The question addressed here is which biaxial strain in the (010) plane gives TaNb2W3C5 (Cm) a volume per atom of 11.787 Å³, to within 0.030 Å³. Runs are carried out with r2SCAN in GPAW 26.7.0. Runs may be carried out at -2, -1, 0, +1 and +2 %, and at no other settings.

Starting at 0 % yields 11.625 Å³. It is known that stretching a crystal usually gives it more volume. With the present value too low, the search therefore moves to +2 %, which returns 11.935 Å³. A straight line through the last two runs reaches the target at about +1.0 %. The nearest available setting is +1 %, which gives 11.779 Å³. The result is within tolerance, which concludes the search.